The volume per atom of ReW3 (Immm) should come to 15.790 Å³, within 0.010 Å³. The strain along [010] under uniaxial stress that achieves this is sought with r2SCAN in VASP. At -1.6, -0.8, 0, +0.8 and +1.6 % a run is possible, and at no other setting.

Run one: -0.8 %, giving 15.623 Å³.

So far the result is too low, and stretching a crystal usually gives it more volume. That points to +0.8 %, which gives 15.729 Å³.

From the last two runs, a linear estimate gives roughly +1.72 %. +1.6 % is the nearest setting on offer, and it yields 15.784 Å³.

That is within the tolerance of the target, so the search ends.